# Crystals with the rutile structure that contain oxygen: selection by elastic constant C44

Search across 9 crystals with the rutile structure that contain oxygen. Target elastic constant C44: 227.22 GPa ± 2.00 GPa. Each candidate is run with MACE-MPA-0 in MACE 0.3.16. Volume per atom of the candidates, from earlier calculations:

```json
[
  {"candidate": "IrO2", "volume per atom (Å³)": 11.11},
  {"candidate": "SnO2", "volume per atom (Å³)": 12.53},
  {"candidate": "TiO2", "volume per atom (Å³)": 10.68},
  {"candidate": "RuO2", "volume per atom (Å³)": 10.97},
  {"candidate": "NbO2", "volume per atom (Å³)": 12.23},
  {"candidate": "GeO2", "volume per atom (Å³)": 9.73},
  {"candidate": "VO2", "volume per atom (Å³)": 10.34},
  {"candidate": "SiO2", "volume per atom (Å³)": 8.12},
  {"candidate": "HfO2", "volume per atom (Å³)": 12.74}
]
```

Earlier results on crystals with the rutile structure that contain oxygen show a trend: where volume per atom is larger, elastic constant C44 is mostly lower. Candidates are chosen with this in mind.

TiO2 is run first and gives 108.96 GPa. The result is below target, so SiO2, with a smaller volume per atom of 8.12 Å³, is next. It gives 226.59 GPa. This crystal meets the target within tolerance. The search stops here.